## The search for a given formation energy among crystals of space group R3

The aim is to identify which of 13 crystals of space group R3 has a formation energy of -0.47 eV/atom, to within 0.10 eV/atom. The formation energy is calculated with PBE in VASP 6.6.1, one candidate at a time. Previous calculations have established the mean nearest-neighbour distance of each candidate. The table below presents these values.

```
candidate       mean nearest-neighbour distance (Å)
ScFe2RuO6                                      1.97
Y3AlO6                                         2.05
Co3NiSi3Ge                                     2.34
Li2NbSbO6                                      1.98
Fe2SnPbO6                                      2.02
Fe3RuSn4                                       2.64
Sc2GeSnO6                                      2.09
AlGaIn2Se6                                     2.58
CoNi3Sn4                                       2.65
HfZnCdGeO6                                     1.99
LaYScSbO6                                      2.21
Ba3MgZn2B3O9F3                                 1.77
Na2TaNbSe6                                     2.53
```

In selecting candidates, use is made of the observation, based on earlier results for crystals of space group R3, that a larger mean nearest-neighbour distance is mostly associated with a higher formation energy.

For Fe3RuSn4, the first crystal considered, the formation energy comes out as 0.14 eV/atom.

Since the result exceeds the target, the next candidate is chosen with a smaller mean nearest-neighbour distance. This is Na2TaNbSe6, with a mean nearest-neighbour distance of 2.53 Å, and its calculation yields -0.72 eV/atom.

Drawing a straight line through the two most recent results, the target corresponds to a mean nearest-neighbour distance of roughly 2.56 Å. Among the candidates left, AlGaIn2Se6, with 2.58 Å, lies closest, and its calculation gives -0.51 eV/atom.

The deviation from the target lies within the tolerance. This crystal is accordingly the one sought, found after three runs.